Objective: the biaxial strain in the (10-10) plane at which MgCdSe2 (R3m) has a strain normal to the plane of -0.5 %, to within 0.1 %. Method: RPBE as implemented in VASP. Calculations are available only at the following settings: -1, -0.5, +0.5 and +1 %.

At -0.5 %, the initial calculation yields 0.5 %.

The result so far is too high. Given that a crystal that is stretched in a plane usually gets thinner across it, +0.5 % is chosen next and yields -0.5 %.

This meets the target of -0.5 % within tolerance, and the search stops.